# Search over pressure for a chosen change in volume per atom in CaLiAlAg (F-43m)

Runs with PBEsol in GPAW are used to locate the pressure at which the change in volume per atom of CaLiAlAg (F-43m) equals −4.622 %, within 0.500 %. Available settings for the runs: 2.5, 5, 7.5 and 10 GPa. No other values can be run.

Starting at 10 GPa, the result is −14.081 %.

The starting setting was the end of the available range, and its value was too low. The search can move in one direction only. Next: 5 GPa, giving −8.352 %.

Straight-line estimate: 1.7 GPa. Next run at the nearest available setting, 2.5 GPa. Result −4.640 %.

The target was −4.622 %, and this result is within tolerance. Done.

For reference, the full sequence of runs is tabulated below.

```
pressure (GPa)	change in volume (%)
10	-14.081
5	-8.352
2.5	-4.640
```